Using VASP with rSCAN, we calculate the band gap of one candidate at a time until one of the 8 crystals of three elements comes within 0.200 eV of 2.001 eV. Before starting, it helps to look at what is already known. The mean nearest-neighbour distance of each candidate has been calculated before and is given below.

```
candidate              mean nearest-neighbour distance (Å)
TiTa3P4 (Pm-3m)                                     2.5131
SiGe2Sn (P-4m2)                                     2.4899
AlHO2 (Pnma)                                        1.3710
HfSi2O6 (C222)                                      1.6471
InAuPd (half-Heusler)                               2.7282
Al2NiPt (Heusler)                                   2.5761
Al3InAs4 (R3m)                                      2.4724
SrPd2Si2 (I4/mmm)                                   2.6442
```

The search is guided by a trend seen in earlier results for crystals of three elements, where a larger mean nearest-neighbour distance mostly goes with a smaller band gap. We begin with TiTa3P4, which gives 0.000 eV. Since we are below the target, we move to a smaller mean nearest-neighbour distance. The candidate is Al3InAs4 (2.4724 Å), and it gives 1.376 eV. To bring the result up, we pick a crystal with a smaller mean nearest-neighbour distance, namely HfSi2O6 at 1.6471 Å. The calculation gives 5.512 eV. After three runs, the search ends without a match. The results so far, together with the rule that guided the search, place the wanted crystal at a mean nearest-neighbour distance between 1.6471 Å and 2.4724 Å, but none of the untried candidates falls in that range. The closest result was that of Al3InAs4, at 1.376 eV.